Which of 11 films with (11-20) faces has an ionisation energy of 5.2 eV within 0.1 eV? Candidates calculated in turn with HSE06@PBE using GPAW 26.7.0. Structures relaxed beforehand with r2SCAN.

Band gap for each candidate, from earlier calculations:

| candidate | crystal structure | film | band gap (eV) |
|---|---|---|---|
| BaMgC2O6(11-20) | R-3m | 5.0 Å | 5.759 |
| Al2SbP(11-20) | P3m1 | 10.2 Å | 1.560 |
| NaYS2(11-20) | R-3m | 6.0 Å | 2.884 |
| Cs4CdAsP(11-20) | R3m | 12.4 Å | 0.960 |
| KInS2(11-20) | R-3m | 3.9 Å | 3.574 |
| AlGaInAs3(11-20) | P3m1 | 4.2 Å | 2.406 |
| ZnCdSe2(11-20) | P3m1 | 12.4 Å | 2.267 |
| In2AsP(11-20) | R3m | 4.2 Å | 2.307 |
| Cs2O(11-20) | R-3m | 18.6 Å | 2.092 |
| Zn3SeS2(11-20) | P3m1 | 3.9 Å | 3.826 |
| MgHgTe2(11-20) | R3m | 9.2 Å | 1.976 |

Earlier results for films with (11-20) faces show that a larger band gap mostly goes with a higher ionisation energy. This guides the choice of candidates here. Cs2O(11-20) first. Result 3.3 eV. Below target, so larger band gap next: Zn3SeS2(11-20), band gap 3.826 eV, gives 6.8 eV. Linear estimate puts the band gap at about 3.033 eV, so NaYS2(11-20) (2.884 eV) is next. It gives 5.2 eV. That meets the target of 5.2 eV, so this crystal is the one looked for. Stopped after three runs.